For SiC (P3m1), the biaxial strain in the (10-10) plane is varied until the strain normal to the plane comes within 0.07 % of 0.72 %, with each setting calculated in UPET at the PET-OMAD-S level. Runs are restricted to the settings -2, -1, +1 and +2 %.

Starting at +1 %, the first result is -0.36 %.
Because a crystal that is stretched in a plane usually gets thinner across it and the current value is too low, -1 % is chosen for the next run. It yields 0.36 %.
The last two runs are joined by a straight line, which meets the target at roughly -2.0 %. A run at -2 %, the nearest available setting, yields 0.75 %.
The target is thereby met within the tolerance, so no further runs are made.